Matching a target formation energy within a set of crystals that contain titanium

To find a crystal with a formation energy of -0.467 eV/atom (tolerance 0.100 eV/atom) among 11 crystals that contain titanium, we calculated candidates individually with SevenNet-l3i5 in SevenNet.

Each candidate's mean atomic mass, known in advance, appears in the table below.

| candidate | mean atomic mass (u) |
|---|---|
| HfTiW4 (F-43m) | 160.29 |
| Ti6BiSb (P-6m2) | 77.24 |
| Zr2Hf2TiS10 (R-3m) | 60.53 |
| Ca2TiSnO6 (Amm2) | 34.27 |
| Mg2ZrTiO6 (Amm2) | 28.37 |
| TiV2MoN4 (P-3m1) | 37.72 |
| Sr2TiNbSe6 (P4/mmm) | 78.98 |
| TiNbO4 (Cmmm) | 34.13 |
| BaSrZrTiO6 (I-4) | 46.00 |
| TiAl2PbO6 (I-42m) | 40.50 |
| TiTaW (Imma) | 137.55 |

Among crystals that contain titanium, a higher mean atomic mass has mostly gone with a higher formation energy in earlier results. The search was guided by this relation.

The first candidate, Zr2Hf2TiS10, gives a formation energy of -1.262 eV/atom.

The result falls short of the target. Moving to a higher mean atomic mass, we calculated Sr2TiNbSe6 (78.98 u) and obtained -1.205 eV/atom.

Being too low, the value calls for a higher mean atomic mass. For TiTaW, with 137.55 u, the result is -0.079 eV/atom.

With the results in hand and the search rule applied, the wanted crystal is expected to have a mean atomic mass between 78.98 u and 137.55 u. Among the candidates not yet tried, none lies in that range, and the search therefore ends here. The closest value was found for TiTaW, namely -0.079 eV/atom.